At which pressure does the density of AlGa6Sb7 (Imm2) reach 5.310 g/cm³, within 0.030 g/cm³? This is answered by calculations with LAK in VASP. Calculations are available only at the following settings: 0, 1.5, 3 and 6 GPa.

A first calculation at 0 GPa returns 5.012 g/cm³. Because pressure raises the density, a result that is too low tells us which side to search next. The protocol takes 3 GPa and obtains 5.293 g/cm³. With this the target of 5.310 g/cm³ is met within the tolerance, and the search is complete.